**Matching a wanted minimum direct gap within crystals that contain caesium**

Which of 10 crystals that contain caesium has a minimum direct gap of 4.92 eV, within 0.10 eV? The minimum direct gap is calculated with PBEsol in FLEUR, one candidate at a time. The geometries come from an earlier relaxation with PBE.

The mean atomic mass of each candidate is already known. The table lists it.

```
candidate	structure	mean atomic mass (u)
Cs2LaLuS4	C2/m	88.5
Cs2LiLuCl6	Fm-3m	66.0
Cs2BrCl	C2/m	95.3
Cs2LiLaBr6	Fm-3m	89.1
Cs2LiLaCl6	Fm-3m	62.4
CsPbCl3	cubic perovskite	89.3
CsCaF3	cubic perovskite	46.0
Cs2LiYCl6	Fm-3m	57.4
Cs2LiLaI6	Fm-3m	117.3
Cs2PtBr6	Fm-3m	104.5
```

The choice follows a trend seen in earlier results for crystals that contain caesium. Those with a higher mean atomic mass mostly have a smaller minimum direct gap. For Cs2LiLaCl6, the first candidate, the minimum direct gap is 4.50 eV. This is too low. So a crystal with a lower mean atomic mass is next: Cs2LiYCl6, with a mean atomic mass of 57.4 u. It gives 4.85 eV. This is the crystal that was looked for. The search took two runs.